For Cd4Te2SeS (Amm2), the aim was to find the share of Cd replaced by Zn at which the maximum zone-centre vibration frequency came to 225.5 cm⁻¹, to within 1.0 cm⁻¹. This was done by calculations with SevenNet-l3i5, using SevenNet. Calculations could be performed at 0, 25, 50, 75 and 100 %, and at these settings alone.

The first run, at 75 %, gave 250.7 cm⁻¹. The value was too high. Since one run alone did not indicate the direction, a second one followed at 50 %, giving 240.2 cm⁻¹.

A straight line through the last two runs reached the target at about 15 %. The nearest available setting was 25 %, which gave 238.4 cm⁻¹. The change had been in the right direction but too small. A run further on, at 0 %, gave 226.1 cm⁻¹. With this value inside the tolerance, the search was complete after four runs.

The entries in the table below follow the sequence in which the calculations were performed.

\begin{tabular}{lr}
\hline
share replaced (\%) & max. vibration at Γ (cm⁻¹) \\
\hline
75 & 250.7 \\
50 & 240.2 \\
25 & 238.4 \\
0 & 226.1 \\
\hline
\end{tabular}